## Adjustment of strain along [0001] under uniaxial stress to reach the required mean nearest-neighbour distance of ZnTe (P6_3mc)

Calculations with PBEsol in GPAW were run to find the strain along [0001] under uniaxial stress that brought the mean nearest-neighbour distance of ZnTe (P6_3mc) to 2.6153 Å within 0.0006 Å. Runs were possible only at -1, -0.5, 0, +0.5 and +1 %.

The starting point was 0 %. The result was 2.6189 Å. It was known that stretching a crystal usually moves its atoms apart. As the current value was too high, the search moved to -0.5 %, which gave 2.6154 Å. The result met the target of 2.6153 Å within the tolerance, so no further runs were made.